Target: a band gap of 1.91 eV for SnPbI6 (single layer), within 0.01 eV. I vary the biaxial strain in its plane and calculate with HSE06+D3(BJ), using VASP 6.6.1. Before computing the values, I relaxed the structures with PBEsol. Runs are possible at 0, +1.2, +2.4 and +4.8 % only.

First run, at 0 %: 1.61 eV. I started at one end of the available settings and the value was too low. Every remaining setting lies on one side. With +2.4 % the value is 1.78 eV. A straight line through the last two runs reaches the target at about +4.2 %. The nearest setting available is +4.8 %, which gives 1.91 eV. That meets the target of 1.91 eV, and I end the search.